At what strain along [001] under uniaxial stress does the volume per atom of IrRuSi2 (P4/mmm) come to 12.88 Å³, within 0.01 Å³? To answer this, we carried out r2SCAN calculations with VASP. The setting can take only the values -1.5, 0, +1.5 and +3 %, and no other values were available for the calculations.

Starting at 0 %, we obtain 12.86 Å³.

Our value is too low. We know that stretching a crystal usually gives it more volume, so the next setting to try is +1.5 %, and it yields 12.92 Å³. No available setting meets the tolerance. The results for 0 % and +1.5 %, which are neighbours, bracket the target of 12.88 Å³, and of the two, 0 % comes closest with 12.86 Å³. Linear interpolation puts the target at about +0.5 %.